The thickness of a film with (110) faces that brings ZnTe (zinc blende) to a chosen band gap

This search looks for the thickness of a film with (110) faces that gives ZnTe (zinc blende) a band gap of 2.345 eV, within 0.040 eV. Each run is a calculation with PBEsol in the unnamed code. The calculations could be run only at 4.3, 8.6, 13 and 17.3 Å.

We start at 17.3 Å. The result is 1.560 eV.

The first run sat at one end of the range of settings, and its result came out too low. That leaves settings on one side only. The next run, at 13 Å, gives 1.663 eV.

The last step went the right way, but not far enough. The next run goes further, to 8.6 Å, and gives 1.853 eV.

The value moved toward the target but did not reach it. The next run, at 4.3 Å, goes further. It gives 2.322 eV.

This result is close enough to the target of 2.345 eV. The search is over after four runs.